Using UPET with PET-OMAD-S, we search for the biaxial strain in the (0001) plane at which Ta2Nb2VN5 (P-6m2) reaches an in-plane stress of 16.6 GPa, within 2.0 GPa. Calculations are available only at the following settings: -3, -1.5, +1.5 and +3 %.

At −1.5 %, the first calculation gives −10.7 GPa.

The value so far is too low. Since more stretching needs more tensile stress, the next setting should lie on the side this indicates, so we try +3 %. It gives 17.3 GPa.

This is within the tolerance of the target, so the search ends here.

Interpolated between the runs, the value would equal 16.6 GPa at about +2.89 %.